The aim here is to find, among 14 crystals that contain tantalum, one with an effective electron mass of 2.774 mₑ to within 0.050 mₑ. Each candidate gets its own PBEsol calculation in SIESTA, one after the other.

From previous calculations we know the minimum direct gap for every candidate. Here they are:

```
candidate  structure  minimum direct gap (eV)
Ta2O5           Pbam                    2.915
Ba2ScTaO6       Pmm2                    1.256
K2TaNbO6         R3m                    1.868
LuTaO4          Pnc2                    3.620
K3TaNb2O9         Cm                    2.136
YTaO4         P4/nbm                    4.168
TaNbH2O6          R3                    2.742
Sr2ScTaO6        R-3                    3.534
ScTaPb2O6       Amm2                    2.581
ScTa2AgO7     P4/mmm                    1.744
RbLiTa2O6        R32                    2.215
ScTaSi2O8      I-4m2                    3.875
Ta2MoO8         Cmm2                    1.446
Ba2TaAsO6      Fm-3m                    2.342
```

Among crystals that contain tantalum, a larger minimum direct gap has mostly gone with a larger effective electron mass in earlier results, so that is our guide here. The search opens with ScTa2AgO7. Its effective electron mass is 0.499 mₑ. To bring the value up to the target, we chose a crystal with a larger minimum direct gap, namely YTaO4 at 4.168 eV. The result is 2.801 mₑ. So this is the crystal we were looking for, and the search ends after two runs.